The task is to find, among 10 crystals of space group R32, one whose mean nearest-neighbour distance is 1.963 Å to within 0.030 Å. Each candidate is calculated in turn with PBEsol in VASP.

The following table gives the known mean atomic mass of each candidate.

| candidate | mean atomic mass (u) |
|---|---|
| AlMo2N3 | 43 |
| LaSc2InO6 | 44 |
| ZnSnO3 | 46 |
| Mg6As2PBr3 | 47 |
| RbBe2BO3F2 | 22 |
| Ti3W5 | 133 |
| HfAl2PbO6 | 54 |
| ScAlO3 | 24 |
| MgSiO3 | 20 |
| Nb3Ga2W3 | 121 |

Earlier calculations on crystals of space group R32 show that the mean nearest-neighbour distance mostly increases with the mean atomic mass. This rule, which we apply only to crystals of space group R32, guides the choice.

A calculation for ZnSnO3 comes first and yields 2.033 Å. The result is above the target. The next candidate should have a lower mean atomic mass, so we take AlMo2N3 (43 u) and obtain 2.083 Å. Here the guide fails, since AlMo2N3 moved away from the target. The mean atomic mass is only part of the story, so we keep searching. We are above the target, so we move to ScAlO3, with a lower mean atomic mass of 24 u. Its result is 1.956 Å. This crystal meets the requirement, and we stop here after three runs.